## BaMoO3 (cubic perovskite): setting the density with the pressure

Using PBEsol in VASP 6.6.1, we look for the pressure that brings the density of BaMoO3 (cubic perovskite) to 7.313 g/cm³, with a tolerance of 0.010 g/cm³. The available settings are limited to 0, 2, 4 and 6 GPa.

We start at 0 GPa and get 7.236 g/cm³.

Our current value is too low, and pressure raises the density. The search therefore moves to 4 GPa, which gives 7.378 g/cm³.

From a straight line through the previous two runs, the estimate is about 2.2 GPa. The next run is at 2 GPa, as near to it as we can get, giving 7.309 g/cm³.

This lies within the tolerance around the target of 7.313 g/cm³, and the search stops after three runs.